### Finding the biaxial strain in the (010) plane at which Mn2FeNi12Pt (Pmmm) reaches a set density

The density of Mn2FeNi12Pt (Pmmm) should reach 9.900 g/cm³ within 0.020 g/cm³. The biaxial strain in the (010) plane is varied to find the point. Method: PBEsol, program: VASP 6.6.1. The choice is limited to -2, -1, 0, +1 and +2 %. Runs at other settings are not possible.

The search starts at -1 %, which gives 10.137 g/cm³. Stretching a crystal usually lowers its density. The value so far is too high. So +1 % is tried next. It gives 9.970 g/cm³.

The last two points on a straight line give about +1.8 % for the target. The run goes to +2 %, the nearest option, and gives 9.898 g/cm³. This is close enough. The search is complete after three runs.